# A crystal of required bulk modulus, sought among crystals that contain nickel

This entry seeks a crystal with a bulk modulus of 152.16 GPa, within 4.00 GPa, among 15 crystals that contain nickel. Each candidate is calculated in turn with PET-OMat-S, using UPET 0.3.1.

The volume per atom of each candidate is known from earlier calculations and is listed below.

```
candidate	structure	volume per atom (Å³)
NiPd2IrGe2	P-6m2	14.5
Hf2NiPtSn2	R3m	20.4
NaSmNi4Si2	P-6m2	16.9
CoNiPd2Pt2	P4mm	14.0
Co2NiPt	Pmmm	12.2
Sc2FeNiO6	R3	11.0
MnFeCo2Ni4	P-4m2	11.1
Al3CoNi2	P2/m	11.9
Hf3Ni4	R-3	15.2
FeNi2Pt3	P2/m	13.2
LaNiSb	half-Heusler	24.2
NiPd2PtSi4	Pm	14.4
CoNiPt6Si8	Cm	14.5
Co4Ni3Cu	P-4m2	10.9
FeCoNiPt	P2/m	12.5
```

For crystals that contain nickel, earlier calculations indicate that the bulk modulus is mostly lower where the volume per atom is larger. The selection of candidates follows this trend.

The search begins with Al3CoNi2, which gives 160.35 GPa.

With the result above the target, FeNi2Pt3 follows, having a volume per atom of 13.2 Å³, which is larger. Its result is 162.56 GPa.

FeNi2Pt3 does not follow the expected tendency: its result moves away from the target, so factors other than the volume per atom play a part. With the result above the target, NiPd2PtSi4 follows, having a volume per atom of 14.4 Å³, which is larger. Its result is 155.26 GPa.

The result falls within the tolerance of the target, so this is the crystal being sought.